Setting the volume per atom of SrAuBi (P6_3/mmc) by biaxial strain in the (10-10) plane

Using VASP 6.6.1 at the PBE level, we searched for the biaxial strain in the (10-10) plane giving SrAuBi (P6_3/mmc) a volume per atom of 30.747 Å³, within 0.040 Å³. Calculations can only be run at the following settings: -1, -0.5, 0, +0.5 and +1 %.

A first calculation at -1 % yields 30.370 Å³. Stretching a crystal usually gives it more volume, as is well established. With the value too low, the search moves to -0.5 % and obtains 30.571 Å³. Drawing a straight line through the last two results suggests about -0.06 %. The nearest setting we can use is 0 %, giving 30.773 Å³. That is within the tolerance of the target, so the search stops here.